## Screening of films with (100) faces by work function

Which of 13 films with (100) faces has a work function of 5.002 eV, within 0.060 eV? The work function is calculated with rev-vdW-DF2 in CP2K for one candidate at a time. The table below lists the mean nearest-neighbour distance of every candidate, taken from earlier calculations.

```json
[
  {"candidate": "Hf2Ta3(100)", "crystal structure": "C2/m", "film": "13.8 Å", "mean nearest-neighbour distance (Å)": 2.80},
  {"candidate": "Nb3Pt2W3Si6Ge4(100)", "crystal structure": "–", "film": "12 Å, Pt at the surface", "mean nearest-neighbour distance (Å)": 2.65},
  {"candidate": "Hf2Ge2SbP(100)", "crystal structure": "–", "film": "8 Å, P at the surface", "mean nearest-neighbour distance (Å)": 2.68},
  {"candidate": "NbWSi2Ge2(100)", "crystal structure": "–", "film": "12 Å, Ge at the surface", "mean nearest-neighbour distance (Å)": 2.63},
  {"candidate": "CuPt2Ge3(100)", "crystal structure": "–", "film": "12 Å, Cu at the surface", "mean nearest-neighbour distance (Å)": 2.45},
  {"candidate": "ZrTaWSi2Ge(100)", "crystal structure": "–", "film": "8 Å, Zr at the surface", "mean nearest-neighbour distance (Å)": 2.68},
  {"candidate": "WP2(100)", "crystal structure": "C2/m", "film": "3.7 Å", "mean nearest-neighbour distance (Å)": 2.44},
  {"candidate": "InAg(100)", "crystal structure": "–", "film": "7 Å, In at the surface", "mean nearest-neighbour distance (Å)": 2.96},
  {"candidate": "PtGe2(100)", "crystal structure": "–", "film": "12 Å, Ge at the surface", "mean nearest-neighbour distance (Å)": 2.49},
  {"candidate": "PtIrSi2(100)", "crystal structure": "Pmn2_1", "film": "5.3 Å", "mean nearest-neighbour distance (Å)": 2.38},
  {"candidate": "GeSn2P3(100)", "crystal structure": "–", "film": "12 Å, Ge at the surface", "mean nearest-neighbour distance (Å)": 2.54},
  {"candidate": "Hf2Ge2BiSb(100)", "crystal structure": "–", "film": "8 Å, Bi at the surface", "mean nearest-neighbour distance (Å)": 2.80},
  {"candidate": "TaWSi2Ge2(100)", "crystal structure": "–", "film": "8 Å, Ge at the surface", "mean nearest-neighbour distance (Å)": 2.61}
]
```

Within films with (100) faces, earlier results link a larger mean nearest-neighbour distance to a smaller value of work function in most cases. The candidates are chosen accordingly. Starting with Hf2Ta3(100), the work function is found to be 3.544 eV. Too low a value calls for a smaller mean nearest-neighbour distance, so PtIrSi2(100) (2.38 Å) follows. It gives 5.075 eV. The last two results, joined by a straight line, point to a mean nearest-neighbour distance of about 2.40 Å. WP2(100), with 2.44 Å, is the closest remaining candidate and gives 4.970 eV. This crystal fulfils the condition, which concludes the search.